Which of the crystals that contain cobalt has the wanted density

Question: which of the 10 crystals that contain cobalt reaches a density of 8.8 g/cm³, within 0.3 g/cm³? It is answered by calculating one candidate at a time with r2SCAN in the unnamed code.

Known in advance is the mean atomic mass of every candidate:

| candidate | mean atomic mass (u) |
|---|---|
| FeCoSi (P-3m1) | 47.6 |
| CoSbO3 (P4mm) | 45.7 |
| Al2In2CoAu (R-3m) | 89.9 |
| CoNiRuSi6 (P3m1) | 43.0 |
| CoW (Pmma) | 121.4 |
| FeCoRuGe (R-3m) | 72.1 |
| Al2CoCu (Heusler) | 44.1 |
| CoAuSi2 (Pmn2_1) | 78.0 |
| Fe4Co3Ni (I4/mmm) | 57.4 |
| Co3PtRh2 (Cm) | 96.3 |

For crystals that contain cobalt, earlier results suggest that a higher mean atomic mass mostly comes with a higher density. The candidates are picked with this in mind. Candidate one, CoNiRuSi6, has a density of 5.3 g/cm³. The result lies below the target, so FeCoRuGe, whose mean atomic mass is higher at 72.1 u, is tried. It gives 9.6 g/cm³. Next comes Fe4Co3Ni, whose mean atomic mass of 57.4 u is nearest to 66.7 u, where a straight line through the last two results reaches the target. It gives 8.3 g/cm³. Based on the results so far and the search rule, the mean atomic mass of the wanted crystal should lie between 57.4 u and 72.1 u. None of the untried candidates has a value there, so the search stops without a result. The closest value, 8.3 g/cm³, belongs to Fe4Co3Ni.